Finding the thickness of a film with (110) faces that gives Fe3Si (Fm-3m) a chosen mean nearest-neighbour distance

At which thickness of a film with (110) faces does the mean nearest-neighbour distance of Fe3Si (Fm-3m) reach 2.4117 Å, within 0.0005 Å? Calculations with PBE in the unnamed plane-wave code answer this. The choice is limited to 4, 5.9, 7.9 and 9.9 Å, since these are the only settings at which runs can be made.

The result of the first run, at 9.9 Å, is 2.4137 Å.

The search began at the edge of the available settings, where the result came out too high. This leaves one direction open, and the run with 7.9 Å gives 2.4119 Å. This is within the tolerance of the target, so the search ends after two runs.